Our target is a density of states near the Fermi level of 0.461 states/eV per atom, within 0.020 states/eV per atom, among 14 crystals of space group Cm. Candidates are calculated one at a time with PBEsol in SIESTA. The geometries used throughout were relaxed beforehand with r2SCAN, a different method from the one used for the properties. We start from the mean atomic mass, known in advance for all candidates:

```
candidate  mean atomic mass (u)
Ni3Sn3Bi                    106
W3Si4Ge2                     90
TiW3Si5                      82
Ti3CrCN3                     31
W2MoSi5Ge                    75
AlB3AsN3                     22
WMoSi2Ge2                    80
Ga2InAsN2                    60
W4MoC5                       89
WMo2Si5Ge                    65
W3Si5Ge                      85
VW3MoC4N                     76
In4Ag5Sn                    112
InPtRuSb                    133
```

We are guided by earlier results for crystals of space group Cm, in which a higher mean atomic mass mostly came with a higher density of states near the Fermi level.

1. For W3Si5Ge, the first candidate, we obtain 0.098 states/eV per atom.
2. Since the value is too low, the next candidate should have a higher mean atomic mass. We chose InPtRuSb, with 133 u, and found 0.470 states/eV per atom.

This is close enough to 0.461 states/eV per atom to satisfy the tolerance, and we take this crystal as the result.